# Screening crystals of space group Pbcn for a target band gap

Which of 13 crystals of space group Pbcn has a band gap of 4.4 eV, to within 0.2 eV? To answer this, the band gap is calculated for one candidate at a time, with PBEsol in VASP.

Earlier calculations give the formation energy for every candidate, as set out in the following table.

\begin{tabular}{lr}
\hline
candidate & formation energy (eV/atom) \\
\hline
LiInF4 & -2.68 \\
TiO2 & -3.15 \\
VS2 & -0.89 \\
TaAlO4 & -3.03 \\
ZnSe2O5 & -1.02 \\
RbCuBr3 & -1.00 \\
W2C & -0.09 \\
Y2O3 & -3.64 \\
Y2S3 & -2.09 \\
GeO2 & -1.76 \\
HfO2 & -3.65 \\
Ta2B & -0.29 \\
MgNb2O6 & -2.85 \\
\hline
\end{tabular}

Within crystals of space group Pbcn, earlier calculations suggest that a higher formation energy usually comes with a smaller band gap. That tendency guides which candidate is tried next.

For the first candidate, W2C, the band gap comes out at 0.0 eV. The result is below the target. We therefore move to a lower formation energy and take TiO2 (-3.15 eV/atom), which gives 2.6 eV. As the result lies below the target, the next choice is HfO2, with a lower formation energy of -3.65 eV/atom. It gives 4.7 eV. From the last two results, a straight line suggests a formation energy of about -3.58 eV/atom. The remaining candidate closest to this is Y2O3 (-3.64 eV/atom), giving 4.3 eV. That matches the target, 4.4 eV, and the search ends here.